The question here is which of 10 crystals that contain iodine has a formation energy of −1.255 eV/atom, within 0.050 eV/atom, with the formation energy calculated for one candidate at a time at the PBE+D3(BJ) level in GPAW 26.7.0. Previous calculations have established the volume per atom for each candidate, and the table that follows gathers these results.

| candidate | volume per atom (Å³) |
|---|---|
| ZrPI (P3m1) | 26.25 |
| Bi4Se3SI4 (Pm) | 31.42 |
| ZrI4 (P2/c) | 39.80 |
| LiInI2Br2 (P2/m) | 30.78 |
| IrAsI (P3m1) | 22.31 |
| TiPbI3Cl3 (P3) | 33.94 |
| HfSnP2I2 (Pm) | 27.70 |
| ZrSnAs2I2 (P2/m) | 29.56 |
| NbBi2SbI2 (P-6m2) | 28.42 |
| W4As3Te2I3 (Pm) | 22.98 |

The choice of candidates was guided by earlier results for crystals that contain iodine, in which a larger volume per atom is mostly accompanied by a lower formation energy. Bi4Se3SI4 is taken as the first candidate and yields −0.604 eV/atom. As the result exceeds the target, the search turns to a crystal with a larger volume per atom, namely ZrI4 (39.80 Å³), and obtains −1.275 eV/atom. This value matches the target of −1.255 eV/atom within the tolerance, so this crystal is the one sought.